## Search among crystals that contain selenium for a target effective hole mass

This search runs through 9 crystals that contain selenium one at a time, calculating the effective hole mass with TASK in GPAW 26.7.0, until one gives 0.86 mₑ within 0.02 mₑ. Before these calculations, all structures had been relaxed with rev-vdW-DF2.

Previous calculations provide the following band gap for the candidates.

```json
[
  {"candidate": "Ge5Sn3TeSe7 (Pm)", "band gap (eV)": 1.11},
  {"candidate": "CdPbSe2 (P3m1)", "band gap (eV)": 1.69},
  {"candidate": "Zn5Sn3TeSe7 (Pm)", "band gap (eV)": 2.31},
  {"candidate": "Ge2Sn2TeSe3 (Pm)", "band gap (eV)": 0.99},
  {"candidate": "ZnPbSe2 (P3m1)", "band gap (eV)": 1.39},
  {"candidate": "Pb4TeSeS2 (Pmm2)", "band gap (eV)": 0.90},
  {"candidate": "MgPbSe2 (P3m1)", "band gap (eV)": 1.61},
  {"candidate": "HgPbSe2 (P3m1)", "band gap (eV)": 1.09},
  {"candidate": "Ge2SeS (P2_1/c)", "band gap (eV)": 1.44}
]
```

Earlier results for crystals that contain selenium show that those with a larger band gap mostly have a larger effective hole mass. This guides the choice of candidates. The calculation for Ge5Sn3TeSe7 comes first and yields 0.37 mₑ. Since the value is below the target, the search moves to a larger band gap. CdPbSe2, at 1.69 eV, yields 0.86 mₑ. The search ends with this crystal.